The aim is to find the biaxial strain in the (0001) plane at which the strain normal to the plane of Al5As4P (R3m) reaches -0.6 % within 0.1 %. Each run uses GFN1-xTB in tblite. Only the settings -1, -0.5, +0.5 and +1 % are available for calculation.

A first calculation at +0.5 % gives -0.3 %. The search has so far given a value that is too high. We used the fact that a crystal that is stretched in a plane usually gets thinner across it to choose the next setting. That setting is +1 %. The result is -0.6 %. The target is met within the tolerance. The search ends with this run.